Which of 12 crystals that contain silver has an effective electron mass of 1.008 mₑ, within 0.040 mₑ? We calculated the effective electron mass with HSE06 in VASP 6.6.1, one candidate at a time.

The minimum direct gap of each candidate, known from earlier calculations, is listed in the following table.

| candidate | structure | minimum direct gap (eV) |
|---|---|---|
| InAgO2 | R-3m | 2.5 |
| Sr2AgAuO4 | C2/m | 3.1 |
| AlAgTe2 | I-42d | 2.1 |
| CdAg2SnTe4 | I-42m | 0.6 |
| In2Ag2TeSe3 | C2 | 1.0 |
| Ag2SiTe3 | Cmc2_1 | 1.4 |
| Sc2AgAsSe2 | I-4m2 | 2.4 |
| Ag2SnTe2Se | Cmc2_1 | 0.6 |
| LiCdAgSiSe4 | I-4 | 2.3 |
| AlCd2AgTe4 | I-42m | 1.8 |
| AlAgTe2 | P-4m2 | 1.4 |
| InCdAgSiSe4 | I-4 | 1.7 |

For crystals that contain silver, earlier results indicate that the effective electron mass is mostly larger where the minimum direct gap is larger. The search made use of this relation. The search started with InCdAgSiSe4, whose effective electron mass comes out as 0.397 mₑ. As the result falls short of the target, we turned to a crystal with a larger minimum direct gap, namely Sr2AgAuO4 (3.1 eV), which yields 1.016 mₑ. This crystal thus satisfies the target of 1.008 mₑ within the tolerance and is the one sought.